The task is to find which of 14 crystals that contain phosphorus has an effective electron mass of 0.232 mₑ, within 0.010 mₑ. The effective electron mass is calculated for one candidate at a time with HSE06 in the unnamed code.

Values of band gap for each candidate, from earlier calculations, are listed below.

```
candidate,band gap (eV)
Cd2Ge2As3P (C2),0.743
Al6Ag2AsP3Te4 (Fmm2),1.302
Al5Sb3P2 (R3m),1.038
SiSnPb2P4 (I-4),0.423
Al6Ag2As3PTe4 (Fmm2),1.470
Al3GaAs2P2 (P-1),1.034
Ga2AsP (P2_1/m),1.074
ZnSiP2 (P-4m2),1.462
Al3AgAsPTe2 (I2_12_12_1),1.367
Al2AsP (P2_1/m),1.002
AlGa3Sb3P (Pmm2),0.784
Ag2AsPN4 (I-4),2.717
Ag3P (ReO3 type),1.982
ZnSnAsP (R3m),0.553
```

Earlier results show that effective electron masses of crystals that contain phosphorus mostly rise with their band gaps. The choice of candidates follows this.

The first candidate is Al3AgAsPTe2. Its effective electron mass comes out as 0.383 mₑ. Since the value is above the target, ZnSnAsP is chosen next for its smaller band gap of 0.553 eV. It yields 0.070 mₑ. A straight line through the last two results puts the target at a band gap of about 0.974 eV. Of the remaining candidates, Al2AsP comes nearest (1.002 eV), and it gives 0.228 mₑ. This crystal is the one sought, and the search ends.